Among 9 crystals that contain fluorine, the aim is a band gap of 12.7 eV within 0.4 eV. Candidates are calculated one after another with G0W0@LDA in ABINIT. With PBEsol, the crystal structures had been relaxed prior to the calculations reported here. Below, each candidate appears with its known mean atomic mass.

| candidate | mean atomic mass (u) |
|---|---|
| CsF (CsCl type) | 76.0 |
| CsF (zinc blende) | 76.0 |
| LiF (rock salt) | 13.0 |
| TiNF (half-Heusler) | 27.0 |
| KMgF3 (cubic perovskite) | 24.1 |
| AlF3 (ReO3 type) | 21.0 |
| CsHgF3 (cubic perovskite) | 78.1 |
| ZrNF (half-Heusler) | 41.4 |
| PbClF (P4/nmm) | 87.2 |

Earlier results for crystals that contain fluorine show that those with a higher mean atomic mass mostly have a smaller band gap. This guides the choice of candidates. A first calculation, for CsF (zinc blende), yields a band gap of 7.8 eV. With the value below the target, ZrNF is tried next for its lower mean atomic mass of 41.4 u. The result is 4.6 eV. The result for ZrNF moved away from the target, against the rule of thumb, so the mean atomic mass is not all that counts. The search continues. Since the result is too low, the next candidate has a lower mean atomic mass. AlF3, with 21.0 u, gives 12.5 eV. With this crystal found, the search is complete after three runs.